The question is at which pressure the mean nearest-neighbour distance of GaB2AsN2 (P3m1) reaches 1.7829 Å, within 0.0010 Å. I answered it with PBE calculations in VASP. The setup allows runs at 0, 2.5, 5, 7.5 and 10 GPa and at no other settings.

Starting at 5 GPa gives 1.7751 Å.

The value so far is too low. Since pressure usually brings the atoms closer together, the next run was 0 GPa, which gave 1.7903 Å.

A straight line through the last two runs reaches the target at about 2.4 GPa. The nearest available setting is 2.5 GPa, which gives 1.7825 Å.

This meets the target of 1.7829 Å within the tolerance, and the search stops after three runs.